## Searching films that contain sulfur for a target surface energy

Here the question is which of 9 films that contain sulfur gives a surface energy of 0.820 J/m². A deviation of 0.010 J/m² is allowed. The surface energy is calculated candidate by candidate, using Stillinger-Weber in LAMMPS. Each candidate's mean nearest-neighbour distance comes from an earlier calculation. The table gathers these values.

```
candidate           crystal structure    film  mean nearest-neighbour distance (Å)
Cd6TeSe2S3(10-10)                P31m  13.0 Å                                2.563
CdHgS2(11-20)                     R3m   8.4 Å                                2.529
Zn3CdSe2S2(11-20)                P3m1  10.0 Å                                2.409
ZnCd2S3(100)                       C2  12.0 Å                                2.419
Cd4SeS3(11-20)                   P3m1  10.6 Å                                2.536
Zn3Te2S(010)                       Cm  18.9 Å                                2.474
Cd3Se2S(010)                   Cmc2_1  11.0 Å                                2.560
ZnCd2Hg3Te3S3(010)                 Cm   6.5 Å                                2.532
Cd2TeS(11-20)                     R3m   8.9 Å                                2.598
```

Earlier results for films that contain sulfur show a trend. Those with a larger mean nearest-neighbour distance mostly have a lower surface energy. This guides the choice.

First comes ZnCd2Hg3Te3S3(010). Its result is 0.595 J/m². This lies below the target. A smaller mean nearest-neighbour distance should help. ZnCd2S3(100) is taken next, with a mean nearest-neighbour distance of 2.419 Å. The result is 1.003 J/m². Use a straight line through the two latest results. It suggests a mean nearest-neighbour distance of about 2.470 Å. The nearest candidate left is Zn3Te2S(010), at 2.474 Å. It gives 0.824 J/m². The search ends here. This crystal is the one sought.